At which biaxial strain in the (0001) plane does Si2GeSn (P3m1) have a mean nearest-neighbour distance of 2.4627 Å, to within 0.0010 Å? We address this with GFN1-xTB calculations in tblite. The set of possible settings was limited to -2, -1, 0, +1 and +2 %.

A first calculation at 0 % returns 2.4767 Å. The result so far is too high. It is known that stretching a crystal usually moves its atoms apart. The next run therefore uses -1 %. It gives 2.4693 Å.

Fitting a straight line to the last two runs points to about -1.9 %. We take -2 % as the nearest option. The result is 2.4623 Å. This value meets the target of 2.4627 Å within the tolerance. The search is complete.